# Finding the strain along [001] under uniaxial stress that gives PdIr2 (I4/mmm) a desired Fermi velocity

At which strain along [001] under uniaxial stress does the Fermi velocity of PdIr2 (I4/mmm) come to 4.89 ×10⁵ m/s, within 0.03 ×10⁵ m/s? We settle this by calculations with SCAN in VASP. Calculations are available only at the following settings: -4.5, -3, -1.5 and 0 %.

A first calculation at 0 % yields 4.37 ×10⁵ m/s. The opening run was placed at the edge of the range of settings. Its result fell short of the target, which leaves only the settings on one side to explore. Moving to -3 % gives 4.68 ×10⁵ m/s. From a linear estimate based on the last two runs, the target should be reached near -5.0 %. The closest setting we can use is -4.5 %, and it yields 4.87 ×10⁵ m/s. This is close enough to 4.89 ×10⁵ m/s to end the search, which took three runs in total.

To summarise the procedure, the runs are set out below in the order in which they were carried out.

| strain (%) | mean Fermi velocity (×10⁵ m/s) |
|---|---|
| 0 | 4.37 |
| -3 | 4.68 |
| -4.5 | 4.87 |